The density of Sr6SnPbO2 (P4/mmm) should come to 5.55 g/cm³, within 0.01 g/cm³. I search over the strain along [100] under uniaxial stress, with MACE-MPA-0+D3(BJ) in MACE. I have no settings other than -2, -1, 0, +1 and +2 % to work with.

At 0 % the result is 5.49 g/cm³. I need to correct a value that is too low. Given that stretching a crystal usually lowers its density, the setting to try is -2 %. It yields 5.55 g/cm³. This is close enough to 5.55 g/cm³. The search ends after two runs.